**Worked example: searching crystals that contain molybdenum for a target mean nearest-neighbour distance**

Our goal is a crystal with a mean nearest-neighbour distance of 1.9356 Å, allowing 0.0300 Å either way. There are 12 crystals that contain molybdenum to choose from, and each calculation, done with HSE06 in VASP, covers one of them.

For every candidate the mean atomic mass is already known. Here it is:

| candidate | structure | mean atomic mass (u) |
|---|---|---|
| BaMoO4 | I4_1/a | 49.5 |
| Ga6Mo | Fm-3m | 73.5 |
| W3MoO12 | I4mm | 52.5 |
| Ag2MoO4 | spinel | 53.7 |
| Nb2MoO8 | Cmm2 | 37.3 |
| Ta3MoC4 | Pm-3m | 85.9 |
| Ag4WMoO8 | F-43m | 59.9 |
| Co2RuMo | P4/mmm | 78.7 |
| PtMo3 | Pm-3n | 120.7 |
| Au2MoO4 | spinel | 79.1 |
| MoB3 | R-3m | 32.1 |
| TiTaMoC3 | P3m1 | 60.1 |

This trend holds for crystals that contain molybdenum in earlier results: a higher mean atomic mass mostly comes with a larger mean nearest-neighbour distance. It helps us decide which candidate to try.

1. Our first calculation is for Nb2MoO8, and it gives a mean nearest-neighbour distance of 1.8261 Å.
2. Since the result is too low, BaMoO4 comes next. Its mean atomic mass of 49.5 u is higher. The calculation gives 1.9282 Å.

The result is close enough, so the search can stop here with this crystal.